We determine, through calculations with PBEsol in VASP, the pressure at which the minimum direct gap of P3N5 (Imm2) equals 3.11 eV within 0.02 eV. Runs were possible at 0, 4, 8 and 16 GPa and at no other settings, which limits the question to these points.

Starting at 0 GPa, the calculation returns 3.18 eV.
With the first run at a limit of the range and its value too high, the search could move in one direction only. It turned next to 4 GPa, and the result was 3.10 eV.
The result falls within the tolerance, which ends the search after two runs.